### Picking out a crystal of wanted density from crystals of space group P4/mmm

Target: a density of 4.0 g/cm³, within 0.2 g/cm³, from a pool of 11 crystals of space group P4/mmm. Each run covers one candidate, using r2SCAN in the unnamed plane-wave code.

Known values of mean atomic mass for all candidates:

```
candidate  mean atomic mass (u)
NaScSe2                    56.5
Al3Cu                      36.1
TiRh                       75.4
CsPbI2Br                  134.8
FeCo3                      58.2
NaBi                      116.0
Mg2SO                      24.2
YbBiSb2O4                  86.2
CeCr2B2C                   46.3
FePtH                      84.0
Al2Cu                      39.2
```

Earlier results for crystals of space group P4/mmm show that those with a higher mean atomic mass mostly have a higher density. This guides the choice of candidates.

The first candidate is NaScSe2, with a density of 4.3 g/cm³. Above target, so we choose a lower mean atomic mass. CeCr2B2C (46.3 u) gives 6.6 g/cm³. The rule of thumb fails for CeCr2B2C, whose result moved away from the target. Mean atomic mass is not everything, so we keep going. With the result too high, we turn to Mg2SO, which has a lower mean atomic mass (24.2 u). Result: 2.9 g/cm³. A straight line through the last two results puts the target at a mean atomic mass of about 30.8 u. Of the candidates left, Al3Cu comes nearest with 36.1 u, and it gives 4.1 g/cm³. With this result, the crystal that was looked for is found after four runs.